The search covers 13 films that contain silicon, looking for a density of states near the Fermi level of 0.55 states/eV per atom give or take 0.02 states/eV per atom. Each candidate is calculated in turn, with r2SCAN in the unnamed plane-wave code. The mean nearest-neighbour distance of every candidate is already known from earlier calculations. The values are these.

| candidate | crystal structure | film | mean nearest-neighbour distance (Å) |
|---|---|---|---|
| Pt2Si3(0001) | P6_3/mmc | 12.1 Å | 2.4302 |
| NiSi(001) | P2_13 | 6.7 Å | 2.2971 |
| CoNiSi4(100) | C2/m | 12.3 Å | 2.2793 |
| PdPtSiGe(010) | Pmc2_1 | 6.1 Å | 2.4222 |
| Y2AlSi2(100) | Immm | 12.2 Å | 2.6668 |
| BaSi2(11-20) | CdI2 type | 8.2 Å | 2.7571 |
| Zr3TiRuW2Si2(010) | – | 12 Å, Ti at the surface | 2.5704 |
| TiSi(100) | Pnma | 13.1 Å | 2.4567 |
| LaRhSi(001) | P2_13 | 6.3 Å | 2.4666 |
| Ni2SiGe(100) | P2_1 | 13.6 Å | 2.3339 |
| Zr3RuW2Si3(010) | – | 12 Å, Si at the surface | 2.5907 |
| TiSi2(110) | Fddd | 8.2 Å | 2.4960 |
| HfTiSi3Ge(100) | C2 | 8.6 Å | 2.5587 |

Among films that contain silicon, a larger mean nearest-neighbour distance has mostly gone with a higher density of states near the Fermi level in earlier results. The search uses this as a guide, within films that contain silicon.

HfTiSi3Ge(100) is calculated first and gives 0.39 states/eV per atom. That is too low, so next comes a crystal with a larger mean nearest-neighbour distance: Y2AlSi2(100), at 2.6668 Å. It gives 0.54 states/eV per atom. This is the crystal that was looked for, so the search ends here.